**The c-axis Drude plasma energy of crystals that contain platinum and a search for a target value**

The task is to find, among 11 crystals that contain platinum, a crystal whose c-axis Drude plasma energy is 6.67 eV to within 0.20 eV. I run r2SCAN calculations in VASP 6.6.1 for one candidate after another.

Earlier calculations give the volume per atom of each candidate, listed in the table below.

```
candidate  structure  volume per atom (Å³)
PtIr            R-3m                  14.8
AlCuPt2       I4/mmm                  13.8
Al4CuPt         I422                  15.2
Pt4SiGe       P4/mmm                  16.1
PtRu         WC type                  14.5
AuPt          P4/mmm                  16.4
Pt2Mo         I4/mmm                  15.5
NbPt2         I4/mmm                  16.2
PtGe        wurtzite                  18.1
PdPt          P4/mmm                  15.1
Cu2AgPt       I4/mmm                  13.9
```

Among crystals that contain platinum, a larger volume per atom mostly goes with a lower c-axis Drude plasma energy, as earlier results show. This tells me which candidate to try.

I begin the search with Pt2Mo and obtain a c-axis Drude plasma energy of 2.29 eV. Too low, so the next candidate should have a smaller volume per atom. I pick AlCuPt2, with 13.8 Å³, which gives 8.53 eV. Fitting a straight line through the two latest results, I estimate a volume per atom of about 14.3 Å³. No remaining crystal is closer than PtRu, with 14.5 Å³, which gives 6.60 eV. This is the crystal I was looking for, so the search ends here.